Screening films that contain indium for a target surface energy

The question was which of 10 films that contain indium had a surface energy of 0.68 J/m², within 0.04 J/m². The surface energy was calculated for one candidate at a time with PBEsol in Quantum ESPRESSO. Earlier calculations had given the mean nearest-neighbour distance for each candidate, listed in the table below.

\begin{tabular}{lrrr}
\hline
candidate & crystal structure & film & mean nearest-neighbour distance (Å) \\
\hline
CaIn2P2(11-20) & P6\_3/mmc & 8.0 Å & 2.566 \\
AlInCu2O4(10-10) & P-3m1 & 10.6 Å & 1.880 \\
In5Sb3P2(100) & Imm2 & 4.4 Å & 2.585 \\
ScInN2(11-20) & P3m1 & 5.3 Å & 2.046 \\
InS(010) & Pnnm & 10.7 Å & 2.575 \\
Y2Sc2InN5(110) & I4mm & 7.0 Å & 2.227 \\
MgTiIn2N4(11-20) & P-6m2 & 8.8 Å & 2.009 \\
GaIn3N4(010) & Cm & 5.2 Å & 1.998 \\
GaInSbAs(11-20) & P3m1 & 6.5 Å & 2.536 \\
GaIn2N3(11-20) & P3m1 & 5.1 Å & 1.980 \\
\hline
\end{tabular}

The choice of candidates followed earlier results for films that contain indium, in which a larger mean nearest-neighbour distance mostly came with a lower surface energy.

First, MgTiIn2N4(11-20) was taken, giving a surface energy of 1.35 J/m². Since the value exceeded the target, the next candidate was GaInSbAs(11-20), with a larger mean nearest-neighbour distance of 2.536 Å. Its result was 0.50 J/m². The result was too low, so a crystal with a smaller mean nearest-neighbour distance was taken next: Y2Sc2InN5(110), whose mean nearest-neighbour distance is 2.227 Å. It gave 1.03 J/m². After three runs, the search ended without a match. The results so far and the rule that guided the search placed the mean nearest-neighbour distance of the wanted crystal between 2.227 Å and 2.536 Å, but none of the untried candidates fell in that range. The closest result was that of GaInSbAs(11-20), at 0.50 J/m².